The aim is to find the biaxial strain in the (0001) plane at which the mean nearest-neighbour distance of GaInAsP (R3m) reaches 2.489 Å, to within 0.002 Å. The mean nearest-neighbour distance is calculated with PET-MAD-S 1.6 in UPET 0.3.1. Calculations are available only at the following settings: -2.4, -1.2, 0, +1.2 and +2.4 %.

The first run, at 0 %, gives 2.475 Å. The next run uses +1.2 % and gives 2.482 Å. This choice follows from the value so far being too low, since stretching a crystal usually moves its atoms apart. A straight line through the last two runs reaches the target at about +2.4 %. The nearest available setting is +2.4 %, which gives 2.488 Å. This value is acceptable, being within the tolerance, and the search concludes with three runs in all.